We search 10 sheets that contain sulfur for an ionisation energy of 5.269 eV, with a tolerance of 0.040 eV. Candidates are calculated one by one using PBE+D3(BJ) in Quantum ESPRESSO 7.5.

Earlier calculations give the band gap for every candidate. These values are collected in the following table.

```
candidate                           form  band gap (eV)
Sn3Se2S4                        2 layers           0.84
AgSO3F                          2 layers           2.20
BiSbS2I2                        2 layers           1.63
GaInSeS    turned 180°, Se over a hollow           1.10
CaBiS2F                     single layer           0.79
Sb4Se3S3                    single layer           0.61
Bi2Se2S                         2 layers           0.54
As4Se3S3                    single layer           0.87
In3Se2S                         2 layers           1.18
In8Se5S3                    single layer           1.74
```

Earlier results for sheets that contain sulfur show that those with a larger band gap mostly have a higher ionisation energy. This guides the choice of the next candidate.

The search begins with In8Se5S3, which gives 6.103 eV. We need a lower value and therefore a smaller band gap. The next candidate, As4Se3S3 (0.87 eV), yields 5.272 eV. The search ends with this crystal, which meets the target after two runs.